This memo describes a search for the strain along [100] under uniaxial stress at which Cu5AgSn2 (Pm) has a volume per atom of 14.601 Å³, within 0.006 Å³. Each run is a calculation with PET-OMAD-S in UPET 0.3.1. The available settings are limited to -1.5, -0.75, 0, +0.75 and +1.5 %, and no runs are possible between or beyond them.

The first run, at 0 %, gives 14.567 Å³.

With the result too low, the choice of the next setting follows from the fact that stretching a crystal usually gives it more volume. Running +0.75 % gives 14.599 Å³. That is within the accepted range of the target, so the search finishes here.